# Finding the biaxial strain in the (0001) plane at which CaSi2 (R-3m) reaches a target in-plane stress

At which biaxial strain in the (0001) plane does the in-plane stress of CaSi2 (R-3m) reach 2.60 GPa, within 0.30 GPa? I answer this with PBEsol calculations in the unnamed plane-wave code. Available settings: -2.4, -1.2, +1.2 and +2.4 %. Calculations at other settings are not possible.

The first run, at +2.4 %, gives 3.57 GPa. My current result is too high, and more stretching needs more tensile stress. I therefore chose -1.2 % and obtained -2.08 GPa. The target lies between the results at -1.2 % and +2.4 %, so I run +1.2 %, between them. It gives 1.87 GPa. I stop here without a hit. The target, 2.60 GPa, falls between the results for the adjacent settings +1.2 % and +2.4 %, and neither result is close enough. I record +1.2 % as the closest, with 1.87 GPa, and a linear estimate of about +1.7 % for the point where 2.60 GPa would be reached.